The strain along [010] under uniaxial stress required for TiTaAl2 (C2/m) to have a mean nearest-neighbour distance of 2.7602 Å, within a tolerance of 0.0006 Å, is found through a series of LDA calculations in the unnamed plane-wave code. Runs can be carried out at -1.5, -0.75, 0, +0.75 and +1.5 %, and at no other setting.

At 0 %, the initial run gives 2.7673 Å.
It is known that stretching a crystal usually moves its atoms apart. As the result so far is too high, the search moves to −1.5 %, where the value is 2.7600 Å.
This value lies within the tolerance of the target, so the search stops here.
Between the calculated points, the exact target of 2.7602 Å corresponds to roughly −1.459 %.